At which number of layers does the band gap of MoS2 (R3m) reach 0.93 eV, within 0.06 eV? Calculations with LDA in CP2K answer this. Runs could be performed at 1, 2, 3 and 5 layers and at no other settings.

To begin with, a run at 5 layers gives 0.69 eV.

With the first run placed at the extreme end of the range and its result too low, the search could only move in one direction. 3 layers was therefore tried next, giving 0.89 eV. Since this is within the tolerance of the target value, the search was complete after two runs.